**Matching a wanted Debye temperature among crystals of three elements**

Which of 14 crystals of three elements has a Debye temperature of 176.5 K, within 20.0 K? I calculated the Debye temperature with PET-MAD-S 1.6+D3(BJ) in UPET 0.3.1, one candidate at a time.

Each candidate's mean atomic mass was available before the search:

| candidate | mean atomic mass (u) |
|---|---|
| YSc2F9 (P-3m1) | 29 |
| Y2Sc5N7 (C2/m) | 36 |
| Cd8TeSe7 (P3m1) | 99 |
| ZnCd2Te3 (Cm) | 112 |
| NaAgCl2 (P4/mmm) | 50 |
| InAsS4 (I-4) | 53 |
| Al2PN (Pmc2_1) | 25 |
| MgZnSe2 (P-6m2) | 62 |
| SiGe5N8 (F-43m) | 36 |
| ZnMoN2 (P6_3/mmc) | 47 |
| Mg3Te2Se (I-4m2) | 68 |
| CaPbF4 (R-3m) | 54 |
| AgBiF4 (R-3m) | 65 |
| SrZrO3 (cubic perovskite) | 45 |

For crystals of three elements, earlier results show a clear tendency: a higher mean atomic mass mostly comes with a lower Debye temperature. I let this guide the choice.

The first candidate is YSc2F9, and its Debye temperature comes out as 468.9 K. The result is above the target, so I picked MgZnSe2, whose mean atomic mass is higher at 62 u. It gives 252.4 K. Fitting a straight line to the last two results suggests a mean atomic mass of about 74 u. The nearest remaining candidate, Mg3Te2Se with 68 u, gives 214.4 K. The value is too high, so the next candidate has a higher mean atomic mass: Cd8TeSe7, at 99 u, giving 170.8 K. This is the crystal I was looking for, and the search ends after four runs.